The question here is which of 11 crystals of three elements reaches a formation energy of -2.408 eV/atom, give or take 0.090 eV/atom. We calculated the formation energy one candidate at a time, using WC in SIESTA 5.4.2.

We already have the mean atomic mass for all candidates. It is given in the following table.

```
candidate     structure  mean atomic mass (u)
ZnSnF6              R-3                  37.3
KLiO       half-Heusler                  20.7
LaSn2Pb          P4/mmm                 145.9
NiPd5Ge3           Amm2                  89.9
InAgAu2            Pmm2                 154.2
Nb2Cd2O7          Fd-3m                  47.5
La2Be3As4         P-6m2                  67.2
TaSbSe5            I4mm                  99.7
Ba3AgN         P6_3/mmc                 106.8
Sr2BrN             R-3m                  67.3
Ba2SO              R-3m                  80.7
```

Our choice was guided by earlier results for crystals of three elements, where those with a higher mean atomic mass mostly also have a higher formation energy.

For Sr2BrN, our first candidate, we get a formation energy of -1.675 eV/atom. The value is above the target, so we picked Nb2Cd2O7, which has a lower mean atomic mass (47.5 u). Its result is -2.234 eV/atom. Drawing a straight line through the two latest results, we expect the target near a mean atomic mass of 41.3 u. The closest remaining candidate is ZnSnF6 at 37.3 u, which gives -2.420 eV/atom. That is close enough, so this is the one.